# Selection of crystals that contain copper by volume per atom

The question was which of 14 crystals that contain copper had a volume per atom of 15.44 Å³, within 0.40 Å³. The volume per atom was calculated for one candidate at a time with PBE in SIESTA. The following table gives the known mean atomic mass of each candidate.

| candidate | structure | mean atomic mass (u) |
|---|---|---|
| CuAu2Sn3 | C2/m | 135.6 |
| Cu2AgSn | F-43m | 88.4 |
| Sr2CuWSe6 | Fm-3m | 89.6 |
| AlCuPt | Fmmm | 95.2 |
| CuAuO2 | R-3m | 73.1 |
| Al4NiCu2Pt | Pmmm | 61.1 |
| Li2CuN | P3m1 | 22.9 |
| CuAuO | Cmme | 92.2 |
| Cu7AgO4 | C2/m | 51.4 |
| CuScO2 | P6_3/mmc | 35.1 |
| MnCuO2 | C2/m | 37.6 |
| Cu3P | P-3m1 | 55.4 |
| Co3Ni3Cu2 | P-4m2 | 60.0 |
| Cu2AgRu | P3m1 | 84.0 |

Among crystals that contain copper, a higher mean atomic mass had mostly gone with a larger volume per atom in earlier results. The choice was guided by this. The first candidate was Cu3P, whose volume per atom came out as 12.88 Å³. The result was too low, so a crystal with a higher mean atomic mass was taken next: CuAuO2, whose mean atomic mass is 73.1 u. It gave 14.73 Å³. Taking a linear estimate through the two latest results, the target corresponded to a mean atomic mass of about 79.9 u. Cu2AgRu came nearest with 84.0 u and gave 14.06 Å³. For Cu2AgRu, the result departed from the target in spite of its mean atomic mass, so the rule of thumb did not fully hold. A candidate with a higher mean atomic mass was needed because the result was too low. AlCuPt, with 95.2 u, gave 15.40 Å³. As this crystal met the target of 15.44 Å³, it was taken as the result of the search.